The aim is to find the strain along [111] under uniaxial stress at which Si (diamond) has a band gap of 0.554 eV, within 0.010 eV. The band gap is calculated with PBE in CP2K 2026.2. The available settings are limited to -3, -2, -1 and 0 %.

We start at 0 %, which gives 0.725 eV.

With the extreme setting already giving too high a value, only settings in one direction are left to test. Next is -1 %, with a result of 0.641 eV.

A straight line through the two latest runs meets the target at roughly -2.0 %. The next run is therefore at -2 %, the nearest available setting, giving 0.547 eV.

The target value 0.554 eV is reached within the tolerance, which ends the search.